The question considered here is at which pressure the volume per atom of BaZr3O6 (R32) reaches 12.55 Å³, to within 0.05 Å³. It is answered by calculations with PET-MAD-S 1.6+D3(BJ) in UPET. It should be understood that results can be obtained solely at 0, 5, 10 and 15 GPa.

The search begins at 0 GPa, where the value obtained is 13.60 Å³.

At this stage the result is too high. It is known that pressure lowers the volume per atom, and the search therefore moves to 10 GPa, where the value is 12.86 Å³.

A straight line through the last two runs reaches the target at about 14.2 GPa. The nearest available setting is 15 GPa, which gives 12.54 Å³.

This value lies within the tolerance, so no further runs are needed.